Step by step: reaching a chosen density in Hf3Se2S4 (C2/m) by changing the share of Hf replaced by Zr

Using PBE+D3(BJ) in the unnamed code, we calculate the density of Hf3Se2S4 (C2/m) at several settings of the share of Hf replaced by Zr, looking for the one that gives 6.663 g/cm³ within 0.100 g/cm³. Runs are available at 0, 33.3, 66.7 and 100 % and at no other settings.

A first calculation at 100 % yields 4.548 g/cm³. The value from the first run, made at the end of the range, is too low. The remaining settings all lie on one side, so 66.7 % comes next. It yields 5.269 g/cm³. Drawing a straight line through the last two results, we expect the target near 2 %. We run at 0 %, the closest setting we can use, and get 6.713 g/cm³. That is within the tolerance, and no further runs are needed.